# Matching a target density within a set of crystals of space group R-3m

12 crystals of space group R-3m are candidates. Goal: density 6.3 g/cm³ within 0.3 g/cm³. The density of each is computed in turn with PBEsol in Quantum ESPRESSO 7.5.

Candidates and their known mean atomic mass:

```
candidate   mean atomic mass (u)
RhIr                      147.56
NiRuSi4                    45.35
HfTi2B6                    37.68
ZrHfO4                     55.62
Al4NiRhRu2                 58.96
LiCu3O2                    38.26
Y6ScInN8                   50.33
InAu3O2                   122.95
KInO2                      46.48
Li5NCl2                    14.95
CrFe3                      54.88
Co2Ni2Pd                   68.33
```

Earlier results for crystals of space group R-3m show that those with a higher mean atomic mass mostly have a higher density. This guides the choice of candidates. The search begins with Al4NiRhRu2, which gives 7.7 g/cm³. Above target. KInO2, whose mean atomic mass is lower at 46.48 u, gives 4.6 g/cm³. By a linear estimate from the last two results, the target lies at about 53.32 u in mean atomic mass. Next is CrFe3 (54.88 u): 8.4 g/cm³. Linear estimate: target at mean atomic mass ≈ 50.24 u. The closest remaining candidate, Y6ScInN8 at 50.33 u, gives 6.1 g/cm³. This crystal is the one sought. Search complete.